Finding the biaxial strain in the (001) plane that gives CdSn4S5 (I4/mmm) a chosen mean nearest-neighbour distance

Our target is a mean nearest-neighbour distance of 2.7101 Å for CdSn4S5 (I4/mmm), within 0.0020 Å. We vary the biaxial strain in the (001) plane and calculate each setting with PBEsol in VASP 6.6.1. The answer has to come from a fixed set of settings, because runs are possible only at -0.75, 0, +0.75 and +1.5 %.

A first calculation at 0 % gives 2.6984 Å. We fall short of the target, but one point does not tell us which way to move. A second run at +0.75 % gives 2.6868 Å. We fit a straight line to the last two runs and read off about −0.76 %. The run at −0.75 %, nearest to that, gives 2.7100 Å. With this value inside the tolerance, the search is complete after three runs.